Screening crystals that contain oxygen for a chosen band gap

I looked among 12 crystals that contain oxygen for a band gap of 5.2 eV, within 0.2 eV. The band gap was calculated for one candidate after another, with PBE+D3 in GPAW. The crystal structures come from an earlier relaxation with PBE.

For all candidates, the mean atomic mass was known beforehand. It is listed here.

| candidate | structure | mean atomic mass (u) |
|---|---|---|
| SiGeSn2O8 | P2/m | 39 |
| ZnGeO3 | C2/c | 37 |
| GeO2 | Pbcn | 35 |
| Bi4TeSO4 | P4/mmm | 106 |
| SiO2 | Pbcn | 20 |
| KLi2AuO2 | I4mm | 47 |
| Si2N2O | Cmc2_1 | 20 |
| ZnO | rock salt | 41 |
| AlInP6O18 | P1 | 24 |
| BaSrI2O | Ima2 | 99 |
| CsSbH2O4 | P2_1 | 40 |
| SiGeO4 | P2_1/c | 27 |

For crystals that contain oxygen, earlier results indicate that a higher mean atomic mass mostly goes with a smaller value of band gap, and I chose the candidates with this in mind. A first run for ZnO gives 0.7 eV. Since the result is too low, the next candidate has a lower mean atomic mass. I chose SiO2 (20 u), which gives 5.1 eV. This crystal is the one I was looking for.